# Finding the biaxial strain in the (001) plane at which Sr2MgWO6 (I4/m) attains a chosen volume per atom

Using PBE in CP2K, I searched for the biaxial strain in the (001) plane at which the calculated volume per atom of Sr2MgWO6 (I4/m) equals 12.486 Å³ to within 0.030 Å³. Calculations can be carried out only at the following settings: -3.6, -2.4, -1.2 and 0 %.

I started the search at 0 %, which gave 12.833 Å³. The value obtained so far was too high. Since stretching a crystal usually gives it more volume, I chose -2.4 % as the next setting, which gave 12.473 Å³. This is close enough to 12.486 Å³ to fall within the tolerance, so no further runs were needed.